The density of LiTaNbAgO6 (R3) is to be brought to 7.02 g/cm³, within 0.01 g/cm³, by choosing the strain along [1-100] under uniaxial stress. The calculations use UPET with PET-MAD-S 1.6. Calculations can be done at -1, 0, +1 and +2 % and at no other setting.

The first value, obtained at 0 %, is 6.99 g/cm³.

It is known that stretching a crystal usually lowers its density. With the current value too low, the search continues at -1 %, which yields 7.02 g/cm³.

This agrees with 7.02 g/cm³ to within the tolerance, and the search is complete.